## The minimum direct gap of LiZnP (half-Heusler) as a function of pressure

At which pressure the minimum direct gap of LiZnP (half-Heusler) reaches 2.3 eV, within 0.1 eV, is determined below by a series of PBEsol calculations in CP2K. The available runs are restricted to the settings 0, 4, 8 and 12 GPa.

At 0 GPa, the first run yields 1.5 eV.
Because the initial run was made at the extreme setting and its value was too low, the search could continue in one direction only. At 8 GPa the value is 2.0 eV.
The last two results, joined by a straight line, reach the target at roughly 12.8 GPa. At 12 GPa, the nearest available setting, the result is 2.3 eV.
This meets the target: at 12 GPa, the result is 2.3 eV.